Question: which biaxial strain in the (100) plane gives ZrPtSe2S2 (C2/m) a strain normal to the plane of 0.929 %, within 0.100 %? It is answered by runs with PBE+D3(BJ) in GPAW. Only the following settings are available: -1, -0.5, +0.5 and +1 %.

A first calculation at +1 % yields -1.218 %. Next step: -0.5 %, chosen because the value is too low and a crystal that is stretched in a plane usually gets thinner across it. This run gives 0.454 %. By a linear estimate from the last two runs, the target lies near -0.93 %. The closest setting available, -1 %, gives 0.904 %. Here the result meets the target of 0.929 % within the tolerance, and the search is finished.